# Screening of crystals that contain tantalum for a target Young's modulus

The target is a Young's modulus of 163 GPa, with a tolerance of 10 GPa, and the candidates are 17 crystals that contain tantalum. Their Young's modulus is calculated individually with PET-OMAD-S in UPET.

The formation energy of each candidate is known from earlier calculations and is listed in the following table.

| candidate | formation energy (eV/atom) |
|---|---|
| Ta2NbC3 (I4/mmm) | -0.672 |
| TaNbSi (P3m1) | -0.053 |
| TaNb3C4 (Pm-3m) | -0.645 |
| TaMo (Cmmm) | -0.091 |
| TaPt6SiGe (P-6) | -0.483 |
| TaNbV4N6 (Amm2) | -1.280 |
| TaW2Mo3N6 (P3m1) | -0.364 |
| TaW2CN2 (Amm2) | -0.522 |
| TaPtSi2 (P4/mmm) | -0.513 |
| TiTaW2 (P4/mmm) | 0.001 |
| YTaB4 (Pmmm) | -0.736 |
| TaNb4CN4 (Amm2) | -1.157 |
| TaWC (P3m1) | -0.374 |
| TaNb3As2N2 (Cm) | -0.811 |
| Ta2NbAl2W3 (C2) | -0.100 |
| Ta3Al3N8 (R-3m) | -1.174 |
| Ti3Ta2Al11 (P4mm) | -0.348 |

The selection relies on a trend found earlier for crystals that contain tantalum: a higher formation energy mostly accompanies a lower Young's modulus.

The first candidate is Ti3Ta2Al11, whose Young's modulus comes out as 183 GPa. Since the value is too high, the search moves to a higher formation energy and takes Ta2NbAl2W3 (-0.100 eV/atom), which yields 236 GPa. The rule of thumb fails for Ta2NbAl2W3, whose result moved away from the target. Factors other than the formation energy evidently contribute, and further candidates are examined. Since the value is too high, the search moves to a higher formation energy and takes TiTaW2 (0.001 eV/atom), which yields 120 GPa. A linear estimate from the last two results puts the target near a formation energy of -0.036 eV/atom. The closest remaining candidate is TaNbSi, with -0.053 eV/atom, which yields 147 GPa. The result falls short of the target. The next candidate is therefore TaMo, whose formation energy is lower at -0.091 eV/atom. Its result is 168 GPa. With this result the search among the crystals is complete, after five runs.